The density of crystals of space group Amm2 and the choice of one crystal to match a target

Using r2SCAN in VASP, we calculated the density of one candidate at a time, looking among 11 crystals of space group Amm2 for a value of 11.01 g/cm³ within 0.30 g/cm³. The known mean atomic mass of each candidate is given below.

| candidate | mean atomic mass (u) |
|---|---|
| Sc2Zr4GaTe2 | 86.64 |
| Al3InP4 | 39.96 |
| Ga3InAs4 | 77.96 |
| Sc4ZrHfO10 | 38.10 |
| Zr2TiNbN2 | 58.54 |
| Cs2Ag4BrCl5 | 79.54 |
| La2In3Pt3 | 150.94 |
| In4Sb3P | 106.94 |
| TaAlRu | 103.00 |
| Y3Mg3Ag2Hg | 84.00 |
| CsK5S6 | 43.40 |

Among crystals of space group Amm2, earlier results showed that the density was mostly higher where the mean atomic mass was higher. The search followed this trend.

1. A first run was made for CsK5S6, giving 2.25 g/cm³.
2. The last value fell short of the target, so La2In3Pt3, with its higher mean atomic mass of 150.94 u, was calculated next, giving 10.73 g/cm³.

This crystal fell within the tolerance, so the search was complete after two runs.